Sought is the strain along [0001] under uniaxial stress at which Si2GeSn (P3m1) has a volume per atom of 23.74 Å³, within 0.01 Å³. Calculations with LDA in VASP are used. Runs are restricted to 0, +0.5, +1 and +1.5 %, and no other settings can be used.

The calculation at 0 % yields 23.52 Å³. It is known that stretching a crystal usually gives it more volume. With the current value too low, +0.5 % was therefore chosen next, and 23.60 Å³ was obtained.

A straight line through the last two runs reaches the target at about +1.37 %. The nearest available setting is +1.5 %, which gives 23.74 Å³. The result at +1.5 %, 23.74 Å³, meets the target of 23.74 Å³. Three runs were needed in total.